We require the biaxial strain in the (001) plane that brings the in-plane stress of Fe3Co3Pt2 (P-4m2) to −1.107 GPa (tolerance 0.200 GPa). Runs were made with VASP 6.6.1 at the PBE level. The settings that can be calculated are -1, -0.5, +0.5 and +1 %. Values in between cannot be run.

Starting at +1 %, the value obtained is 2.204 GPa. It is known that more stretching needs more tensile stress. As the present value is too high, the next run uses +0.5 %, which returns 1.126 GPa. The last two runs, joined by a straight line, point to about −0.54 %. The run at −0.5 %, the nearest available, gives −1.145 GPa. This is within tolerance of the target, so the search ends after three runs.